Exercise: at which biaxial strain in the (0001) plane does the density of Cd2SeS (P-6m2) reach 6.081 g/cm³, within 0.010 g/cm³? We answer this with calculations using SevenNet-0 in SevenNet. Calculations are available only at -1.2, 0, +1.2 and +2.4 %.

The first setting is -1.2 %. The value there is 6.261 g/cm³. We have a value that is too high. It is known that stretching a crystal usually lowers its density. This points to +1.2 % as the next setting. That run gives 6.087 g/cm³. This meets the target of 6.081 g/cm³ within the tolerance. The search took two runs.